### Finding the pressure that gives HfSi2GeO8 (Pmmm) a chosen mean nearest-neighbour distance

Which pressure gives HfSi2GeO8 (Pmmm) a mean nearest-neighbour distance of 1.8185 Å, within 0.0020 Å? To find out, we calculate the mean nearest-neighbour distance with r2SCAN in VASP at several settings. The choice is restricted to 0, 5, 10 and 20 GPa, since these are the only settings at which a run can be made.

The search opens with a run at 0 GPa, which gives 1.8413 Å.

So far the value is too high. Physics gives a clear hint here: pressure usually brings the atoms closer together. Following that hint, we move to 5 GPa and obtain 1.8287 Å.

The last two points, joined by a straight line, reach the target at about 9.0 GPa. At 10 GPa, the nearest setting, the result is 1.8174 Å.

The search is finished, since this value is close enough to 1.8185 Å. It took three runs.